AlP (zinc blende): the share of P replaced by As required for a given lattice parameter a

For AlP (zinc blende), the share of P replaced by As was sought at which the lattice parameter a equals 5.682 Å, within 0.010 Å. The answer was obtained from PBEsol calculations in VASP 6.6.1. The settings at which runs are possible are limited to 0, 25, 50, 75 and 100 %.

At 50 %, the first run gave 5.574 Å. Too low a value was obtained, and one run does not show which way to go. A second run at 0 % gave 5.471 Å. Since the value moved away from the target, a run on the other side at 75 % followed and gave 5.627 Å. Going further in the same direction, a run at 100 % was made, giving 5.681 Å. The target of 5.682 Å is met within the tolerance, so no further runs were needed.